We want the in-plane stress of Zr4HfV2N7 (Cm) to be -7.11 GPa, within 0.90 GPa, and vary the biaxial strain in the (001) plane to get there. The calculations use PET-MAD-S 1.6 in UPET 0.3.1. The available settings are -2, -1, +1 and +2 %. Runs at other values are not possible.

We start at -2 % and obtain -9.35 GPa.

So far the result is too low. From physics we know that more stretching needs more tensile stress. Following that, the next run is at -1 %, which gives -4.64 GPa.

The best that the available settings offer is -2 %, with -9.35 GPa, and that is still outside the tolerance. The target -7.11 GPa lies between the results for the neighbouring settings -2 % and -1 %. A straight line through those two results crosses the target at about -1.5 %.